Target: a transverse speed of sound of 3.00 km/s, within 0.06 km/s. Candidates: 9 crystals that contain germanium. Each is calculated in turn with HSE06 in VASP 6.6.1. From earlier calculations, the candidates have the following values of volume per atom.

| candidate | structure | volume per atom (Å³) |
|---|---|---|
| Nb4Co4Si3Ge | P-43m | 14.5 |
| ZrHfSiGeO8 | I-4m2 | 11.2 |
| Zr2SiGeO8 | I-4m2 | 11.3 |
| Cd2SiGeP4 | I-4 | 21.8 |
| Nb2Co2SiGe | P-4m2 | 14.6 |
| NbCoGe | half-Heusler | 14.9 |
| TaIrGe | half-Heusler | 17.7 |
| MgGeSbAs | I2_12_12_1 | 27.8 |
| Mg2Ge2SbAs2P | C2 | 25.4 |

For crystals that contain germanium, earlier results indicate that the transverse speed of sound is mostly lower where the volume per atom is larger. The search uses this to decide which candidate to try.

TaIrGe is calculated first. It gives 2.58 km/s.

This is too low. The next candidate is Nb4Co4Si3Ge, whose volume per atom is smaller, at 14.5 Å³. It gives 4.09 km/s.

The last two results, joined by a straight line, point to a volume per atom of about 16.8 Å³. NbCoGe, at 14.9 Å³, is the closest left. It gives 3.72 km/s.

The search ended without a match after three runs. The results so far and the search rule place the wanted volume per atom between 14.9 Å³ and 17.7 Å³. None of the untried candidates falls in that range. The closest result was that of TaIrGe, with 2.58 km/s.